Goal: a minimum optical phonon frequency of 77 cm⁻¹, to within 3 cm⁻¹. The candidates are 10 crystals of space group P-6m2 that contain antimony. PET-OMat-S calculations in UPET are run for one at a time. Earlier calculations give the mean nearest-neighbour distance of each candidate. The table lists them.

| candidate | mean nearest-neighbour distance (Å) |
|---|---|
| Ti6GaSb | 2.88 |
| Mg2SbBr | 2.87 |
| InCu2Sb | 2.61 |
| SrPtSb | 2.92 |
| VCo2MoSb4 | 2.59 |
| La2BeSb2Te | 2.77 |
| Ag3Au3Sb2 | 2.98 |
| WMoSb2 | 2.74 |
| Sc2AlSb3 | 2.92 |
| Cu2BiSb | 2.66 |

For crystals of space group P-6m2 that contain antimony, earlier results help. When the mean nearest-neighbour distance is larger, the minimum optical phonon frequency is mostly lower. The choice follows this trend.

First up: SrPtSb, with a minimum optical phonon frequency of 42 cm⁻¹. That is too low. So a crystal with a smaller mean nearest-neighbour distance comes next: La2BeSb2Te, whose mean nearest-neighbour distance is 2.77 Å. It gives 23 cm⁻¹. The result for La2BeSb2Te moved away from the target. The rule of thumb failed here. Mean nearest-neighbour distance is not all that counts. The search goes on. Since the value falls short of the target, the next candidate should have a smaller mean nearest-neighbour distance. I chose VCo2MoSb4 (2.59 Å) and obtained 78 cm⁻¹. That is close enough to 77 cm⁻¹. The search ends after three runs.